### Crystals of space group I4_1/amd: looking for a chosen mean nearest-neighbour distance

The question now is which of 8 crystals of space group I4_1/amd has a mean nearest-neighbour distance of 2.69 Å, to within 0.02 Å. I calculate the mean nearest-neighbour distance with PET-OMat-S in UPET, one candidate at a time. For every candidate the mean atomic mass is known in advance, as the following table shows.

| candidate | mean atomic mass (u) |
|---|---|
| InAlN2 | 42.45 |
| LiInO2 | 38.44 |
| LiGaO2 | 27.17 |
| FeCo | 57.39 |
| LuAlN2 | 57.49 |
| CuRhO2 | 49.61 |
| LiTlO2 | 60.83 |
| Tl2Ru | 169.94 |

For crystals of space group I4_1/amd, I know from earlier results that the mean nearest-neighbour distance mostly rises with the mean atomic mass. Where I need a larger mean nearest-neighbour distance, I pick a candidate whose mean atomic mass is higher.

The first candidate is FeCo. It gives 2.47 Å.

That is too low, so I turn to a crystal with a higher mean atomic mass: LiTlO2, at 60.83 u. It gives 2.28 Å.

Contrary to what the rule of thumb suggests, LiTlO2 is further from the target than before. The mean atomic mass alone does not settle the matter, so I go on. Since the value lies below the target, I choose a crystal with a higher mean atomic mass. This is Tl2Ru (169.94 u), which gives 2.70 Å.

That is within the tolerance, so this is the crystal I was looking for.